Which of 11 gallium-doped crystals that contain silicon has a substitution energy of 0.825 eV within 0.200 eV? Substitution energy is calculated one candidate at a time with PBE in the unnamed code. Known changes in volume per atom of the candidates, taken from earlier calculations, are listed below.

| candidate | crystal structure | defect | change in volume (%) |
|---|---|---|---|
| Ti3NbSi2Ge2 | Pm | Ga-doped, cell of 32 atoms | 0.264 |
| Si7Ge | Pm | Ga-doped, cell of 32 atoms | 0.396 |
| Mg2SiGeO6 | R3 | Ga-doped, cell of 40 atoms | 2.143 |
| SiO2 | P1 | Ga-doped, cell of 24 atoms | 2.350 |
| Si2GeO6 | C2 | Ga-doped, cell of 36 atoms | 2.060 |
| Si3Ge3Sn2C2 | Cm | Ga-doped, cell of 30 atoms | -1.997 |
| SiC | P6_3mc | Ga-doped, cell of 32 atoms | 1.247 |
| La2FeCoSi2 | P-4m2 | Ga-doped, cell of 24 atoms | 0.716 |
| LaNi2SiSn | I4mm | Ga-doped, cell of 25 atoms | 1.088 |
| Si2GeSn | R3m | Ga-doped, cell of 28 atoms | -1.980 |
| SnSiO4 | Cmmm | Ga-doped, cell of 24 atoms | -1.970 |

Among gallium-doped crystals that contain silicon, those with a larger change in volume per atom have mostly had a higher substitution energy in earlier results, which guides the search.

Ga-doped SnSiO4 first. Its substitution energy comes out as 0.502 eV. Since the result falls short, the next pick has a larger change in volume per atom: Ga-doped Si7Ge at 0.396 %, yielding 0.454 eV. For Ga-doped Si7Ge the value went the wrong way, so change in volume per atom is not the only factor. Continuing. Since the target is undershot, the next candidate is Ga-doped La2FeCoSi2, whose change in volume per atom is larger at 0.716 %, and it returns 0.963 eV. This crystal is the one looked for, and the search ends here.